**Matching of a target band gap within a set of crystals of space group Pm**

Which of 16 crystals of space group Pm has a band gap of 3.059 eV, to within 0.090 eV, is determined by calculating one candidate after another with HSE06@PBE in GPAW. The crystal structures were relaxed beforehand with r2SCAN. The candidates are listed below together with their mean atomic masses, which are known in advance.

| candidate | mean atomic mass (u) |
|---|---|
| Mg3ZnCd4Te5Se3 | 91.43 |
| AlInAsP | 61.92 |
| La2Y2N3F3 | 55.46 |
| Hf3SiGe2N8 | 58.63 |
| Si3Ge2CN8 | 25.26 |
| MgCdPb2O4 | 76.89 |
| In4AsP3 | 78.39 |
| B12BiSb2As3P6 | 41.37 |
| Si3Ge2PbN8 | 39.20 |
| Zn3CdO4 | 46.57 |
| AlInB2N4 | 27.43 |
| Cd4TeSe2S | 95.91 |
| Ge2SiN4 | 32.77 |
| Al3BAs2P2 | 37.94 |
| Al3GaSbAs2P | 56.66 |
| Ga2SbP | 73.05 |

Candidates were chosen with reference to earlier results for crystals of space group Pm, which show that a higher mean atomic mass mostly goes with a smaller band gap.

The search is started with Cd4TeSe2S, which gives 1.009 eV.

With the result below the target, Zn3CdO4 is selected next for its lower mean atomic mass of 46.57 u. This yields 1.928 eV.

A crystal with a lower mean atomic mass is required because the result lies below the target. Si3Ge2CN8, with a mean atomic mass of 25.26 u, is calculated next and gives 3.073 eV.

This crystal is thus the one sought, and no further candidates were calculated. In total, three runs were made.